We searched for the pressure that gave Al2AsP (R3m) a minimum direct gap of 2.142 eV, within 0.006 eV. The calculations used PBE in VASP 6.6.1. Runs were possible only at 0, 0.5, 1, 1.5 and 2 GPa.

First we tried 0 GPa. That gave 2.106 eV.

The first run had used the setting at one end of the range. Its result was too low. Only settings on one side were left. The next was 1 GPa. It gave 2.168 eV.

We drew a straight line through the last two results. It hit the target near 0.58 GPa. We ran the closest setting, 0.5 GPa, and got 2.138 eV.

The target was 2.142 eV, and this result fell within the tolerance. The search ended.